**Search among crystals that contain calcium for a target formation energy**

To find which of 10 crystals that contain calcium has a formation energy of -2.5607 eV/atom within 0.1000 eV/atom, I calculated the candidates one by one with AM05 in SIESTA.

The mean atomic mass of each candidate is already known and is listed in the following table.

```
candidate             mean atomic mass (u)
BaCa3S4 (Pm-3m)                       48.2
CaSnO3 (I4/mcm)                       41.4
CaGa2 (R-3m)                          59.8
Ca3CdF8 (Cmmm)                        32.1
Ca2TiSnO6 (Fm-3m)                     34.3
CaO (rock salt)                       28.0
CaGa2Te4 (Cccm)                       98.6
Cs4RbCa2As3 (I4/mmm)                  92.2
CaFe2As2 (I4/mmm)                     60.3
CaSnBi2 (P4/mmm)                     144.2
```

In earlier results for crystals that contain calcium, the ones whose mean atomic mass is higher mostly have a formation energy that is higher. This trend, which I apply only within crystals that contain calcium, guided the choice.

The first candidate is CaSnBi2, whose formation energy comes out as -0.4363 eV/atom. Because this is too high, I picked Cs4RbCa2As3 next, with a lower mean atomic mass (92.2 u). The calculation yields -0.6619 eV/atom. Since the result exceeds the target, the next candidate has a lower mean atomic mass. I took Ca2TiSnO6 (34.3 u) and obtained -2.6135 eV/atom. That is within the tolerance of the target, and I stopped the search at this crystal.